Calculations with LAK in VASP are used to identify which of 14 crystals that contain tantalum has an effective electron mass of 1.032 mₑ, within 0.100 mₑ. The candidates are treated one at a time. The crystal structures used here had previously been relaxed with PBE. Values of the minimum direct gap, known from earlier calculations, are tabulated below for all candidates.

| candidate | structure | minimum direct gap (eV) |
|---|---|---|
| Y2TaNbO8 | C2 | 4.5 |
| Na2TaNbO6 | R3 | 3.3 |
| TaPb2SbS6 | C2/m | 0.7 |
| ScTa2AlO8 | Imm2 | 3.4 |
| ScTiTaO6 | P4_2nm | 2.9 |
| TiTaAlO6 | P4_2nm | 2.6 |
| Sc2TaNbO8 | C2 | 4.2 |
| TaNbAl2O8 | I-4 | 3.6 |
| LuScTa2O8 | Imm2 | 4.1 |
| LuScTa2O8 | I-4 | 4.8 |
| KLiTa2O6 | Pmm2 | 3.0 |
| TaCd2BiO6 | R-3 | 2.5 |
| ScTaSn2O6 | Pmm2 | 2.6 |
| TaSbO5 | I4mm | 2.4 |

In earlier results for crystals that contain tantalum, the minimum direct gap and the effective electron mass mostly rise together: a larger minimum direct gap goes with a larger effective electron mass. This is used to select candidates.

1. Starting with KLiTa2O6, the calculation gives an effective electron mass of 0.522 mₑ.
2. Since the value is too low, a candidate with a larger minimum direct gap follows, namely TaNbAl2O8 with 3.6 eV. The calculation gives 3.269 mₑ.
3. A straight line through the last two results puts the target at a minimum direct gap of about 3.1 eV. Na2TaNbO6 comes nearest among those left, at 3.3 eV. It gives 0.758 mₑ.
4. A straight line through the last two results puts the target at a minimum direct gap of about 3.3 eV. Of the remaining candidates, ScTa2AlO8 comes nearest (3.4 eV), and it gives 0.985 mₑ.

The search is complete, since this crystal meets the target, 1.032 mₑ.